The task is to find the thickness of a film with (110) faces for which the work function of CdS (rock salt) equals 4.937 eV, allowing 0.008 eV. Runs are done with LDA in SIESTA. Possible settings for the runs: 5.7, 9.5, 13.4 and 17.2 Å only.

The first calculation, at 13.4 Å, comes out at 5.044 eV. The value is too high, but a single run gives no direction. Tried 9.5 Å next and got 4.942 eV. That meets the target of 4.937 eV within tolerance. No further runs needed.